## On the pressure required for a chosen minimum direct gap in Si2PbC3 (P3m1)

For Si2PbC3 (P3m1), the minimum direct gap is to be brought to 2.14 eV, within 0.01 eV, by varying the pressure. Calculations with G0W0@PBE in VASP supply the values. The crystal structures were relaxed beforehand with PBEsol. Only the settings 0, 1.5, 3 and 6 GPa can be computed.

At 0 GPa, the starting point, the result is 2.06 eV. A value too low at the extreme setting leaves settings on one side only. Of these, 1.5 GPa comes next. Its result is 2.09 eV. The last two runs, joined by a straight line, meet the target near 4.0 GPa. Of the available settings, 3 GPa is closest. It gives 2.12 eV. The value moved toward the target without reaching it, so the search continues to 6 GPa. There the result is 2.18 eV. The target of 2.14 eV falls between the results of the neighbouring settings 3 GPa and 6 GPa. Both results lie outside the tolerance, so no setting is found. Of the two, 3 GPa comes closest, with 2.12 eV. Interpolating linearly gives about 4.0 GPa.